We ask at which strain along [0001] under uniaxial stress the volume per atom of KNbO3 (R3m) reaches 12.831 Å³, within 0.006 Å³, and answer this with calculations using PET-OMAD-S in UPET 0.3.1. We restrict the runs to -0.5, 0, +0.5 and +1 %, and no intermediate settings are computed.

The search starts at +0.5 %, where the result is 12.909 Å³.

The search now has a value that is too high. Because stretching a crystal usually gives it more volume, it turns to -0.5 %, and this run produces 12.835 Å³.

The value now falls within the tolerance, which ends the search after two runs.